The task is to find a crystal with an electron affinity of 1.355 eV, within 0.100 eV. There are 10 films with (110) faces to choose from. We calculate them one by one with HSE06 in VASP. We did not relax the structures again. They had been relaxed with PBEsol before.

The band gap of every candidate is known from earlier calculations. Here they are.

| candidate | crystal structure | film | band gap (eV) |
|---|---|---|---|
| InN(110) | zinc blende | 8.8 Å | 1.188 |
| InP(110) | – | 8 Å, P at the surface | 1.978 |
| GeSn(110) | zinc blende | 10.8 Å, H-capped | 1.179 |
| CdS(110) | zinc blende | 8.3 Å | 2.736 |
| InAs(110) | zinc blende | 6.5 Å | 0.972 |
| NaLiCl2(110) | P4/mmm | 5.4 Å | 6.633 |
| Ba2PtH6(110) | Cmce | 8.2 Å | 2.959 |
| SiGeO4(110) | C222_1 | 15.0 Å | 5.898 |
| BeSe(110) | zinc blende | 9.1 Å | 3.041 |
| LiH(110) | rock salt | 9.9 Å | 3.946 |

Earlier results hold a useful hint for films with (110) faces. Those with a larger band gap tend to have a smaller electron affinity. So the band gap guides the search. The search begins with InAs(110), which gives 4.295 eV. This lies above the target. So we move to a larger band gap. SiGeO4(110) has 5.898 eV and gives 3.732 eV. This is too high. So we pick a crystal with a larger band gap: NaLiCl2(110), with 6.633 eV. It gives 1.278 eV. With this crystal the search is complete.